Problem: at which share of Sr replaced by Ca does the density of SrHg (CsCl type) reach 7.79 g/cm³, within 0.01 g/cm³? We answer this with PBEsol calculations in VASP. Calculations are available only at the following settings: 0, 33.3, 66.7 and 100 %.

At 0 %, the first result is 7.94 g/cm³.

Here the first result is too high, and it came from an extreme setting. That leaves settings on one side only. Taking 66.7 % next, we obtain 7.79 g/cm³. This is within the tolerance, so the search ends.